This search covers 17 point defects in crystals that contain tellurium. The goal is a defect formation energy of 0.54 eV within 0.09 eV, and candidates are calculated one after another using PET-OMAD-S in UPET. From earlier calculations, the maximum shift of a host atom of each candidate is already known:

| candidate | crystal structure | defect | max. shift of a host atom (Å) |
|---|---|---|---|
| SnPb4Te3Se2 | R3m | He interstitial, cell of 31 atoms | 0.1 |
| SnPbTeS | R3m | Te-on-Sn antisite, cell of 28 atoms | 0.4 |
| In2GeTe4 | – | In vacancy, sheet, cell of 27 atoms | 0.6 |
| Ge6TeSe5 | Cm | Ge vacancy (site 3 of 4), cell of 35 atoms | 0.3 |
| Re3MoTe4S4 | R3m | Re interstitial, cell of 49 atoms | 1.3 |
| GeSn4Te4Se | R3m | Ge-on-Sn antisite (site 4 of 4), cell of 30 atoms | 0.1 |
| Bi5SbTe9 | – | Te vacancy (site 7 of 9), sheet, cell of 29 atoms | 0.2 |
| Sb4Te3Se3 | Cm | Sb vacancy (site 3 of 4), cell of 29 atoms | 0.2 |
| TlCu2Te2 | I4/mmm | Tl-on-Cu antisite, cell of 25 atoms | 0.3 |
| CdPb5Te6 | C2/m | Te-on-Pb antisite (site 2 of 3), cell of 24 atoms | 0.6 |
| Zn7HgTe2S6 | P3m1 | Te-on-S antisite (site 2 of 6), cell of 48 atoms | 0.2 |
| Bi2Sb2Te5S | P1 | Te vacancy (site 5 of 5), cell of 29 atoms | 0.2 |
| CdHg2Te3 | P3m1 | Cd vacancy, cell of 23 atoms | 0.4 |
| CdHg3Te3Se | Pmm2 | Hg-on-Cd antisite, cell of 32 atoms | 0.0 |
| WTe2 | – | W vacancy, sheet, cell of 35 atoms | 0.3 |
| Cd8Te3Se5 | Cm | Cd vacancy (site 7 of 8), cell of 31 atoms | 0.3 |
| Sb4Te5Se | – | Sb-on-Te antisite (site 1 of 3), sheet, cell of 20 atoms | 0.2 |

In earlier results for point defects in crystals that contain tellurium, candidates with a larger maximum shift of a host atom mostly showed a higher defect formation energy. That trend guides the selection here.

Run 1: the Te-on-Pb antisite in CdPb5Te6, giving 1.26 eV. Too high. We move to a crystal with a smaller maximum shift of a host atom, namely the Te-on-Sn antisite in SnPbTeS (0.4 Å), which gives 1.55 eV. With the Te-on-Sn antisite in SnPbTeS, the value moved further from the target, which the rule of thumb did not predict. Maximum shift of a host atom alone is not enough, so we keep searching. Since the value is too high, the next choice is the He interstitial in SnPb4Te3Se2, whose maximum shift of a host atom of 0.1 Å is smaller. It yields 0.79 eV. According to a straight line through the two most recent results, the target corresponds to a maximum shift of a host atom of about 0.0 Å. The candidate closest to this value is the Hg-on-Cd antisite in CdHg3Te3Se, with 0.0 Å, and it produces 0.48 eV. This crystal falls within the tolerance of the target, so the search ends with it.